**Finding the pressure that gives TaPb2BiO6 (P4/mmm) the wanted density**

Using MACE 0.3.16 with MACE-MPA-0, I searched for the pressure at which the density of TaPb2BiO6 (P4/mmm) comes to 9.993 g/cm³, within 0.030 g/cm³. The settings we could run are 0, 2, 4, 6 and 8 GPa. Nothing in between was computed.

Starting at 0 GPa gives 9.566 g/cm³. Pressure raises the density. Given that the value is too low, 2 GPa is the sensible next setting, and it gives 9.724 g/cm³.

A linear estimate gives about 5.4 GPa. The closest available setting is 6 GPa, with 10.008 g/cm³. Close enough to the target of 9.993 g/cm³. Done after three runs.